This section looks for the biaxial strain in the (0001) plane that brings the in-plane stress of Al2SbP (R3m) to 2.8 GPa within 0.3 GPa. Each run is an r2SCAN+rVV10 calculation in VASP 6.6.1. The settings we are able to run are -2, -1, +1 and +2 %, and no others.

We start at −2 % and get −3.3 GPa.

It helps to remember that more stretching needs more tensile stress. Our value is too low, so −1 % is the next setting on the right side, and it gives −1.6 GPa.

Drawing a straight line through the last two results, the target lies near +1.6 %. The nearest available setting, +2 %, gives 2.8 GPa.

This is within the tolerance of the target, so the search stops here.